### Screening crystals of space group P6_3mc for a crystal with a given Debye temperature

The task is to find, among 11 crystals of space group P6_3mc, one whose Debye temperature is 515 K, within 20 K. Candidates are calculated one after another with SevenNet-l3i5 in SevenNet 0.13.0.

Below, each candidate appears with its mean atomic mass, which is already known.

```
candidate   mean atomic mass (u)
LaAuPb                       181
Hg2SeS                       128
Mg2Hf3O8                      55
Ga2InN3                       49
MgO                           20
MoSiC2                        37
TaSiC2                        58
SiSnC2                        43
Sr2Li2AlSn                    56
Ga2InAs3                      80
Ga2InP3                       58
```

Among crystals of space group P6_3mc, a higher mean atomic mass has mostly gone with a lower Debye temperature in earlier results, and this guides which candidate we try.

1. The first candidate is Ga2InP3, with a Debye temperature of 334 K.
2. Because the result is too low, MgO is calculated next. Its mean atomic mass of 20 u is lower, and it yields 600 K.
3. A straight line through the last two results puts the target at a mean atomic mass of about 32 u. Of the remaining candidates, MoSiC2 comes closest, with 37 u, and gives 516 K.

This is the crystal we were looking for, so the search ends here.